Finding the right share of N replaced by C for a chosen maximum gap near the Fermi level in AlN (wurtzite)

At which share of N replaced by C does the maximum gap near the Fermi level of AlN (wurtzite) reach 3.10 eV, within 0.08 eV? Calculations with r2SCAN in VASP can answer this. Runs were possible at a fixed set of settings only. These were 0, 5.56, 12.5 and 25 %.

The first run is at 0 %. It gives 4.94 eV.

A value that is too high at an end of the range leaves just one direction to go. So the search moves to 5.56 %. This run gives 3.49 eV.

That step went the right way but not far enough. So we go on to 12.5 %. It gives 3.11 eV.

The target is reached, and the search ends after three runs.